## Searching crystals of two elements for a target longitudinal speed of sound

The target is a longitudinal speed of sound of 7.5 km/s, with a tolerance of 0.1 km/s, among 10 crystals of two elements. Each candidate is calculated in turn with PET-MAD-S 1.6 in UPET 0.3.1. The following table lists the known mean atomic mass of each candidate.

| candidate | structure | mean atomic mass (u) |
|---|---|---|
| RuSi | CsCl type | 64.58 |
| Si9C | R3m | 26.48 |
| Rh9Mo | P-6m2 | 102.21 |
| NbW | Cmmm | 138.37 |
| Si9Ge5 | Cm | 43.99 |
| LaO | rock salt | 77.45 |
| TaW3 | P2/m | 183.12 |
| MoP | I4_1md | 63.46 |
| MgAu | CsCl type | 110.64 |
| VN | wurtzite | 32.47 |

Among crystals of two elements, a higher mean atomic mass has mostly gone with a lower longitudinal speed of sound in earlier results, and the search uses this as a guide.

A first calculation for Si9C yields a longitudinal speed of sound of 8.6 km/s.

With the result too high, MoP follows, having a higher mean atomic mass of 63.46 u. It gives 6.8 km/s.

A straight line through the last two results puts the target at a mean atomic mass of about 49.08 u. Of the remaining candidates, Si9Ge5 comes nearest (43.99 u), and it gives 6.5 km/s.

This does not fit the rule of thumb: the result for Si9Ge5 is further from the target, showing that mean atomic mass alone does not settle it. The search continues. Since the value is below the target, a candidate with a lower mean atomic mass is chosen: VN, at 32.47 u. Its result is 7.4 km/s.

This crystal is the one that was looked for, found after four runs.